# Selecting a crystal by elastic constant C13 from crystals of space group P3m1

The goal is an elastic constant C13 of 50.6 GPa, with a tolerance of 0.8 GPa. We go through 12 crystals of space group P3m1 one at a time and calculate the elastic constant C13 with PBE+D3(BJ) in SIESTA.

The following table lists the volume per atom for each candidate, taken from earlier calculations.

```
candidate   volume per atom (Å³)
ZnCdHgSe3                 27.566
Cd2TeSe                   31.188
Mg2AsCl                   22.842
MgSiN2                    10.955
Al2SbAs                   26.247
MgZn3Te2S2                25.102
ZnHgS2                    22.801
ZnCdSe2                   25.969
ZnCdHgS3                  23.826
ZnCdTe2                   31.865
CdZnS2                    22.461
ZnHgTeSe                  29.259
```

Among crystals of space group P3m1, a larger volume per atom mostly goes with a lower elastic constant C13, according to earlier results. The search uses this to choose among the candidates.

For the first candidate, ZnCdTe2, the calculation yields an elastic constant C13 of 32.5 GPa. To bring the result up toward the target, we choose a smaller volume per atom: ZnHgS2 with 22.801 Å³, giving 50.3 GPa. This crystal matches the target of 50.6 GPa, so no further candidate is needed.